**ZnGeP2 (I-42d): strain normal to the plane against biaxial strain in the (110) plane**

The question is what biaxial strain in the (110) plane brings the strain normal to the plane of ZnGeP2 (I-42d) to 0.556 %, give or take 0.060 %. It is settled by PBEsol calculations in the unnamed code. The choice is restricted to -1, -0.5, +0.5 and +1 %.

The first run, at -0.5 %, gives 0.285 %. So far the result is too low. It is known that a crystal that is stretched in a plane usually gets thinner across it. The search therefore moves to -1 %, which gives 0.585 %.

This lies close enough to the target of 0.556 %, and the search stops after two runs. Interpolated between runs, the value would be exactly 0.556 % at about -0.952 %.